### Dependence of the lattice parameter a of Cd2SeS (P3m1) on the share of S replaced by Te

This section describes how I searched for the share of S replaced by Te at which the lattice parameter a of Cd2SeS (P3m1) equals 4.34 Å within 0.01 Å, with calculations at the PBEsol level in VASP. Only 0, 25, 50, 75 and 100 % can be used as settings.

The first run, at 100 %, gives 4.45 Å. First run: an extreme setting, and the value is too high. There is nothing further out in that direction, so the search moves the other way. 50 % gives 4.33 Å. This falls within the tolerance, which ends the search after two runs.